Screening films that contain tungsten for a target surface energy

Which of 9 films that contain tungsten has a surface energy of 0.7 J/m², within 0.1 J/m²? The surface energy is calculated for one candidate at a time with r2SCAN in the unnamed plane-wave code. The table below lists the mean nearest-neighbour distance of every candidate, taken from earlier calculations.

| candidate | crystal structure | film | mean nearest-neighbour distance (Å) |
|---|---|---|---|
| W2Si3Ge(010) | Amm2 | 11.5 Å | 2.54 |
| Nb2W(001) | I4/mmm | 19.4 Å | 2.77 |
| W2SiC(11-20) | P-6m2 | 5.9 Å | 2.17 |
| WMo(010) | Imma | 6.7 Å | 2.67 |
| Pt3W(100) | I4/mmm | 5.9 Å | 2.68 |
| WGe(001) | P2_13 | 12.5 Å | 2.51 |
| W2MoSi4Ge2(100) | Fmm2 | 6.9 Å | 2.54 |
| YWO4(010) | Cmmm | 13.8 Å | 2.00 |
| WMoN2(10-10) | P-3m1 | 4.9 Å | 2.08 |

Among films that contain tungsten, a larger mean nearest-neighbour distance has mostly gone with a higher surface energy in earlier results, and the search uses this as a guide.

Starting with Pt3W(100), the surface energy comes out at 2.6 J/m².

Too high, so YWO4(010) is tried next, with a smaller mean nearest-neighbour distance of 2.00 Å. Its result is 0.7 J/m².

Since the value is within the tolerance, this crystal is the answer, and no further crystals need to be checked.